Goal: find the thickness of a film with (11-20) faces at which the mean nearest-neighbour distance of NbN (WC type) is 2.10 Å, give or take 0.01 Å. The calculations are done with PET-OMAD-S in UPET. Only a fixed set of settings is available for runs, namely 5.9, 7.3, 8.8 and 10.3 Å.

At 8.8 Å, the first calculation gives 2.14 Å. That is too high, and from one run we cannot tell which way to go, so the second run is at 7.3 Å. It gives 2.12 Å. The last step went the right way but not far enough, so we go further, to 5.9 Å. It gives 2.10 Å. This is close enough to 2.10 Å: 5.9 Å gives 2.10 Å. That makes three runs altogether.